At what biaxial strain in the (001) plane does MgH2 (Pbcn) have an effective electron mass of 0.519 mₑ, within 0.002 mₑ? PBEsol runs in FLEUR are used to find out. All crystals were relaxed with PBE first. Runs are possible only at -2, -1, 0 and +2 %.

At 0 %, the first result is 0.512 mₑ.
That is too low. One run cannot show which way to go, so a second one follows at -1 %. It gives 0.516 mₑ.
A straight line through the last two runs reaches the target near -1.8 %. The nearest available setting is -2 %, which gives 0.520 mₑ.
That is within the tolerance of the target, so the search ends.